The task is to find the biaxial strain in the (100) plane at which TaVO4 (Cmmm) has an in-plane stress of 2.065 GPa, within 0.500 GPa, using PBE in VASP 6.6.1. Calculations are available only at -1, -0.5, +0.5 and +1 %.

The first result, at -0.5 %, is -2.415 GPa. So far the result is too low, and more stretching needs more tensile stress. The search therefore continues with +1 %, giving 4.342 GPa. Through the last two results, a straight line meets the target at about +0.49 %, so the next run is at +0.5 %. It gives 2.259 GPa. The result is within the tolerance, and no further run is needed.